# Crystals that contain silver screened for a wanted longitudinal speed of sound

This section identifies which of 10 crystals that contain silver has a longitudinal speed of sound of 3.878 km/s, within 0.060 km/s. We calculated candidates one by one with PET-OMAD-S in UPET. The table gives the mean atomic mass, known beforehand for all candidates.

| candidate | mean atomic mass (u) |
|---|---|
| InCuAg2 (Pmn2_1) | 99 |
| AgTe2Se (I4/mmm) | 111 |
| Y2TlAg (Heusler) | 123 |
| Al2CuAg (R3m) | 56 |
| Al2CuAgS4 (I-42m) | 44 |
| Cs2AgSbCl6 (Fm-3m) | 71 |
| Cu3AgGe2S6 (P1) | 53 |
| NbAg3Te3S (R3m) | 104 |
| LiAg (CsCl type) | 57 |
| AlAg3 (Cu3Au type) | 88 |

Among crystals that contain silver, a higher mean atomic mass mostly goes with a lower longitudinal speed of sound, according to earlier results. This trend guided the search.

The first candidate is LiAg. Its longitudinal speed of sound is 3.254 km/s. To raise the result, we chose Al2CuAgS4, whose mean atomic mass is lower (44 u). This gives 5.488 km/s. A straight line through the last two results points to a mean atomic mass near 53 u. The nearest candidate left is Cu3AgGe2S6 (53 u), and it gives 4.841 km/s. The value is too high. The next candidate, Al2CuAg, has a higher mean atomic mass of 56 u and gives 4.525 km/s. The search ends here with no result. The mean atomic mass sought lies between 56 u and 57 u, as follows from the computed values and the search rule. None of the uncomputed candidates falls in this window. The closest result remains that of LiAg, at 3.254 km/s, against a target of 3.878 km/s.